Goal: find, among 9 films with (010) faces, a crystal whose electron affinity is 3.68 eV give or take 0.07 eV. Method: PBEsol, code: GPAW 26.7.0, one crystal per run. Earlier calculations give the band gap for each candidate, as listed below.

```
candidate       crystal structure              film  band gap (eV)
Si5Ge(010)                   Imm2  11.6 Å, H-capped            0.8
Ag2Te(010)                 P2_1/c             4.4 Å            0.2
MgCd3S4(010)               P2_1/m             7.6 Å            0.5
GeSnN2(010)                  Ima2             7.7 Å            1.2
Na2ZnSnO4(010)               C2/m             4.7 Å            0.2
AlB2N3(010)                    Cc             8.0 Å            2.4
Pt2GeCO2(010)                  Pc            10.8 Å            0.5
Cs2HfS3(010)               P2_1/m             7.7 Å            2.5
Al4As3P(010)                   Cm             7.9 Å            1.6
```

Earlier results tell us that for films with (010) faces, the electron affinity is mostly smaller when the band gap is larger. That guides the choice here. We start with AlB2N3(010), which gives 2.92 eV. Below target, so we go to GeSnN2(010), whose band gap is smaller at 1.2 eV. Result: 3.50 eV. Drawing a straight line through the last two points, we expect the target near a band gap of 0.8 eV. So we take Si5Ge(010) (0.8 eV) and get 3.71 eV. The result lies within the tolerance, so this crystal is the one we wanted.